The question addressed is at which biaxial strain in the (0001) plane the mean nearest-neighbour distance of VTeSe (P-6m2) reaches 2.5870 Å, within 0.0010 Å. This is answered by rev-vdW-DF2 calculations in VASP 6.6.1. For this question, results can be obtained at -3.6, -2.4, -1.2 and 0 % only.

A first run was made at 0 %, giving 2.6004 Å.

The result so far is too high. Given that stretching a crystal usually moves its atoms apart, the appropriate next setting is -1.2 %, and the value obtained with it is 2.5948 Å.

Drawing a straight line through the last two results gives about -2.9 % for the target. At -2.4 %, the nearest setting available, 2.5896 Å was found.

The direction of the last step was correct, but it did not go far enough. At -3.6 %, further on, 2.5836 Å was obtained.

With -2.4 %, the closest result of 2.5896 Å is obtained, but it is not within the tolerance. The target of 2.5870 Å is enclosed by the results for the neighbouring settings -3.6 % and -2.4 %. If a straight line is drawn between these two results, the target is reached at about -2.9 %.